## Si (diamond): finding the right strain along [001] under uniaxial stress for a target transverse strain

So for Si (diamond), we're looking for the strain along [001] under uniaxial stress where the transverse strain comes out at 0.640 %, within 0.080 %. The runs are PET-OMat-S, done in UPET 0.3.1. The choices are -3, -1.5, +1.5 and +3 %. Those are the only settings we can run.

We start at -3 %. That gives 0.840 %. The last value was too high. We know a crystal that is stretched in one direction usually shrinks across it. That tells us the side to search. +1.5 % is next, and it gives -0.388 %. We know it's between -3 % and +1.5 %. Try -1.5 %. That gives 0.422 %. We cannot meet the target of 0.640 % with any setting. The two neighbours -3 % and -1.5 % bracket it. Each one misses. The closer one is -3 %, at 0.840 %. Straight-line interpolation gives about -2.3 %.